Which of 12 films that contain magnesium has a work function of 2.98 eV, within 0.03 eV? The work function is calculated with PBE in VASP 6.6.1, one candidate at a time. The following table lists the mean nearest-neighbour distance of the candidates. All values come from earlier calculations.

```
candidate         crystal structure                    film  mean nearest-neighbour distance (Å)
MgHg2(110)                   I4/mmm                   5.5 Å                                 2.99
Mg3Cd(0001)                P6_3/mmc                  12.7 Å                                 3.13
Mg2Sc4Al3(11-20)                  –  7 Å, Mg at the surface                                 2.90
Mg5Ge(10-10)                    R32                   7.8 Å                                 2.83
CaMg(100)                      Cmmm                   7.8 Å                                 3.26
MgNiBi(110)            half-Heusler                   6.7 Å                                 2.65
Mg4ZnPd(100)                   C2/m                   5.0 Å                                 2.79
Mg5In(10-10)                  P-62m                   9.6 Å                                 3.12
MgPd(110)                 CsCl type                   6.8 Å                                 2.71
MgNi4HgSi2(110)                   –  8 Å, Mg at the surface                                 2.41
MgPb(11-20)                    R-3m                   8.9 Å                                 3.11
MgZn2CuO4(010)                    –  8 Å, Cu at the surface                                 1.89
```

Earlier results for films that contain magnesium show that those with a larger mean nearest-neighbour distance mostly have a smaller work function. This guides the choice of candidate.

The search begins with Mg5Ge(10-10), which gives a work function of 3.54 eV. The result is too high. We turn to a larger mean nearest-neighbour distance and choose MgPb(11-20) (3.11 Å). It yields 3.68 eV. The result for MgPb(11-20) moved away from the target. This goes against the rule of thumb. So the mean nearest-neighbour distance is not all that counts. The search goes on. Since the result is too high, CaMg(100) comes next. Its mean nearest-neighbour distance of 3.26 Å is larger. The calculation gives 2.99 eV. This is the crystal that was sought.